## WMoTe2S2 (Cm): finding the right biaxial strain in the (100) plane for a target band gap

Task: tune the biaxial strain in the (100) plane until WMoTe2S2 (Cm) has a band gap of 1.398 eV, within 0.020 eV. All runs are HSE06@PBE in GPAW. The crystal structures were relaxed beforehand with r2SCAN+D3(BJ). The available settings are limited to -0.75, 0, +0.75 and +1.5 %, and the answer must be sought among these.

We started at 0 % and got 1.305 eV.

That falls short, but one run isn't enough to pick a direction. At −0.75 % we get 1.402 eV.

That is within the tolerance, so the search stops here after two runs.

Interpolated between runs, exactly 1.398 eV would come at roughly −0.719 %.